At which biaxial strain in the (100) plane does the maximum atomic spin moment of Ga2Fe6C (P4/mmm) reach 2.17 μB, within 0.01 μB? We answer this with calculations using PBEsol in GPAW. The available settings are -3.6, -2.4, -1.2 and 0 %, and runs can only be done at these values.

The first run, at 0 %, gives 2.22 μB.

Here is what we know so far: the first run used the end of the range, and its value is too high. The remaining settings all lie on one side of it. Trying −2.4 % next, we get 2.17 μB. Good, that lies within the tolerance of the target value. The search ends here.